The aim here is to find, among 13 crystals of space group P-6m2, one with a volume per atom of 27.2 Å³ to within 0.7 Å³. Each candidate is calculated in turn using PET-OMat-S in UPET. The mean atomic mass is already known for each candidate and is listed below.

```
candidate  mean atomic mass (u)
Nb2CrN3                   46.64
Ga6CoCu                   67.60
Y4BiSbS3                  86.95
ZrTi6CrC4                 39.87
SrPtSb                   134.82
V2SeS                     53.23
Ta2NbCN2                  82.47
Zn3TlAs2P                 83.05
BaYSiH                    63.83
Sc2TlBi3                 153.54
CrMoB4                    31.86
MgCuO2                    29.96
Ti4AlCoN2                 38.17
```

Looking at earlier results for crystals of space group P-6m2, a higher mean atomic mass usually comes with a larger volume per atom. The search makes use of this.

Starting with Ga6CoCu, the calculation gives 16.0 Å³. Since the result is below the target, the next candidate should have a higher mean atomic mass. We pick SrPtSb (134.82 u), which gives 27.5 Å³. With 27.5 Å³, SrPtSb reaches the target of 27.2 Å³, after two runs.